# Finding the pressure at which TiTa2NbRu4 (Cmmm) reaches a target mean nearest-neighbour distance

Target: a mean nearest-neighbour distance of 2.7048 Å ± 0.0030 Å for TiTa2NbRu4 (Cmmm). Runs with PBE in CP2K vary the pressure until the target is met. Runs are possible only at 0, 4, 8 and 16 GPa.

A run at 16 GPa opens the search with 2.6504 Å. With the value too low, the search turns to 4 GPa, because pressure usually brings the atoms closer together. The run gives 2.6890 Å. The last two runs, joined by a straight line, point to about -0.9 GPa. The next run, at 0 GPa, the nearest available setting, gives 2.7033 Å. That is within the tolerance. The search ends after three runs.